At which pressure does the mean nearest-neighbour distance of Al6CuIr (P-6m2) reach 2.442 Å, within 0.002 Å? We answer this with PBEsol calculations in ABINIT. Calculations are available only at 0, 2.5, 5 and 7.5 GPa.

We start at 0 GPa and obtain 2.487 Å. 5 GPa is chosen next because the value is too high and pressure usually brings the atoms closer together. This run gives 2.457 Å.

A straight line through the last two runs reaches the target at about 7.5 GPa. The nearest available setting, 7.5 GPa, gives 2.443 Å. This lies within the tolerance, and the search ends after three runs.

The complete sequence of runs is given in the table below.

| pressure (GPa) | mean nearest-neighbour distance (Å) |
|---|---|
| 0 | 2.487 |
| 5 | 2.457 |
| 7.5 | 2.443 |